# Elastic constant C11 across crystals of the Cu3Au type

This entry looks for an elastic constant C11 of 292.6 GPa, to within 4.0 GPa, among 9 crystals of the Cu3Au type, calculating one candidate at a time with PET-OMat-S in UPET. From earlier runs, the volume per atom of each candidate is as follows.

| candidate | volume per atom (Å³) |
|---|---|
| Cd3Mo | 19.06 |
| YPd3 | 17.56 |
| LaTl3 | 29.52 |
| CoPt3 | 14.63 |
| CuAg3 | 16.38 |
| PrTl3 | 28.87 |
| MgZr3 | 22.40 |
| Mg3Bi | 24.78 |
| YAl3 | 19.39 |

Previous data on crystals of the Cu3Au type link a larger volume per atom to a lower elastic constant C11 in most cases, and that steers which candidate comes next.

1. YAl3 is calculated first and gives 146.2 GPa.
2. Below target, so the next pick is CuAg3, whose volume per atom, 16.38 Å³, is smaller. Result: 112.2 GPa.
3. Moving on, since the result for CuAg3 went away from the target and does not fit the tendency. The volume per atom does not settle everything. With the value too low, CoPt3 comes next for its smaller volume per atom of 14.63 Å³, and it gives 291.1 GPa.

That matches the target within tolerance, and the search ends with this crystal.